Finding the share of Br replaced by Cl that gives Sc2PBr3 (P4/mmm) a target density

Using VASP at the PBE level, we searched for the share of Br replaced by Cl giving Sc2PBr3 (P4/mmm) a density of 2.7 g/cm³, within 0.1 g/cm³. Calculations can only be run at the following settings: 0, 33.3, 66.7 and 100 %.

The first run, at 0 %, gives 3.9 g/cm³. Starting from an extreme setting gave a value above the target. That leaves only the settings on one side, and 33.3 % comes next, at 3.5 g/cm³. From the last two runs, a linear estimate gives roughly 100 %. The run at 100 %, the closest available, yields 2.7 g/cm³. That meets the tolerance, and the search finishes after three runs.